This section records a search for the pressure at which the band gap of SiGeO4 (P321) equals 4.182 eV to within 0.020 eV. All runs used PBEsol in Quantum ESPRESSO. Calculations are possible at 0, 3, 6 and 9 GPa only, and at no other setting.

I started at 0 GPa, which gives 3.821 eV.

At the extreme setting used first, the result was too low. I therefore turned to the remaining side and ran 6 GPa, which gives 4.109 eV.

Since the step went the right way but stopped short, I continued to 9 GPa, which gives 4.191 eV.

This is within the tolerance, so I ended the search here.

The table below records every run, in the order in which I performed them.

| pressure (GPa) | band gap (eV) |
|---|---|
| 0 | 3.821 |
| 6 | 4.109 |
| 9 | 4.191 |